Which crystal should we pick? The candidates are 9 crystals of space group P4/mmm that contain gold. The goal is a minimum optical phonon frequency of 64 cm⁻¹, within 3 cm⁻¹. We compute the minimum optical phonon frequency of each candidate separately, with PET-OMat-S in UPET. We already know the bulk modulus of every candidate from earlier calculations. Here they are.

| candidate | bulk modulus (GPa) |
|---|---|
| CsRbAu2 | 11 |
| VZn2Au | 125 |
| CsKAu2 | 12 |
| BaGa4Au3 | 61 |
| AlNi6Au | 183 |
| Li2TiAu | 53 |
| CsNaAu2 | 16 |
| InCuAu2 | 104 |
| K2FeAuH6 | 36 |

We can use a trend seen in crystals of space group P4/mmm that contain gold. Those with a higher bulk modulus mostly have a higher minimum optical phonon frequency.

We begin with BaGa4Au3. Its calculated minimum optical phonon frequency is 44 cm⁻¹.

With the result below the target, the search moved to VZn2Au, whose bulk modulus is higher at 125 GPa, and obtained 64 cm⁻¹.

This crystal is the one we were looking for.